Target density for TaMoN2 (Imm2): search over strain along [010] under uniaxial stress

For TaMoN2 (Imm2), the strain along [010] under uniaxial stress giving a density of 12.530 g/cm³ within 0.010 g/cm³ is located by calculations with PBEsol in VASP 6.6.1. Runs can be performed at -2.4, -1.2, 0, +1.2 and +2.4 %, and at no other setting.

Run 1 is made at 0 % and gives 12.388 g/cm³. It is known that stretching a crystal usually lowers its density. As the value was too low, the search moved to −2.4 %, and the result was 12.525 g/cm³. This meets the target within the tolerance. In total, two runs were needed.